This section seeks the shear strain between [0001] and [1-100] for which LiScF4 (R-3m) attains a minimum direct gap of 5.940 eV, allowing a deviation of 0.006 eV. The minimum direct gap is calculated with PBE using Quantum ESPRESSO 7.5. Runs were possible at 0, +1.5, +3 and +4.5 % only, and the discussion below is confined to these settings.

The first calculation, at 0 %, gives 6.014 eV. An extreme setting was chosen for the first run, and the result exceeds the target. Consequently the search is confined to one side of the range. The next run, at +3 %, returns 5.937 eV. With this result, the target of 5.940 eV is met within the tolerance, and the search concludes after two runs.